Task: among 10 crystals that contain carbon, find one with an effective electron mass of 0.599 mₑ, within 0.030 mₑ. Method: GLLB-SC. Program: GPAW. One candidate per run. The crystal structures were relaxed beforehand with PBEsol, a different method.

The minimum direct gap of every candidate is known from earlier calculations:

| candidate | structure | minimum direct gap (eV) |
|---|---|---|
| BPC2 | P222_1 | 1.16 |
| HfSi4C5 | I-4 | 3.24 |
| CO2 | P3_221 | 10.25 |
| Sn2CN4 | Aea2 | 3.49 |
| Si5SnC6 | P3m1 | 3.21 |
| PbCO3 | Pnma | 5.75 |
| SiGe5Sn3C9 | P31m | 2.66 |
| K2PdC2 | P-3m1 | 3.22 |
| CO2 | Ima2 | 10.93 |
| TiSi3C4 | P3m1 | 2.05 |

Among crystals that contain carbon, a larger minimum direct gap mostly goes with a larger effective electron mass, according to earlier results. We use this to choose the next candidate.

Start with CO2 (Ima2). The run gives 1.165 mₑ. Too high. So the next candidate has a smaller minimum direct gap. This is Sn2CN4, at 3.49 eV. Result: 0.579 mₑ. It matches 0.599 mₑ within the tolerance. The search ends with this crystal.